## Finding the pressure that gives HfW3Mo2N6 (P-3m1) a chosen lattice parameter a

Target: a lattice parameter a of 2.8645 Å ± 0.0020 Å for HfW3Mo2N6 (P-3m1). Setting varied: pressure. Method: SevenNet-0, run in SevenNet. Runs are possible only at the following settings: 0, 4, 8 and 16 GPa.

Starting at 0 GPa, the result is 2.8776 Å.

So far the value is too high, and pressure usually shortens the lattice parameters. Hence the next run uses 4 GPa. Result: 2.8648 Å.

This lies within the tolerance of the target, so no further run is needed. Total: two runs.